We look for the strain along [001] under uniaxial stress at which the Fermi velocity of Fe2CoGe (F-43m) reaches 4.114 ×10⁵ m/s within 0.004 ×10⁵ m/s, and answer this with rMS-RPBEl calculations in VASP 6.6.1. For the structures, we rely on a prior relaxation with PBEsol. Calculations are possible at -1, 0, +1 and +2 % and at no intermediate or further settings.

A first calculation at +2 % gives 4.006 ×10⁵ m/s. A first result below the target at the outermost setting leaves only one direction open. The search therefore turns to 0 % and finds 4.112 ×10⁵ m/s. This is close enough to the target of 4.114 ×10⁵ m/s, which ends the search after two runs.